The question here is at which biaxial strain in the (001) plane the density of Ge2Sn2Se3S (Pm) reaches 5.388 g/cm³, within 0.009 g/cm³. We'll answer it with rev-vdW-DF2 calculations in VASP. Keep in mind that the choices are 0, +0.8, +1.6 and +2.4 %. We can't do a run at any other setting.

Starting at 0 %, we get 5.450 g/cm³.

The value so far is too high, and we know that stretching a crystal usually lowers its density. That points us to +0.8 %, which gives 5.389 g/cm³.

So we're within the tolerance, and that ends the search.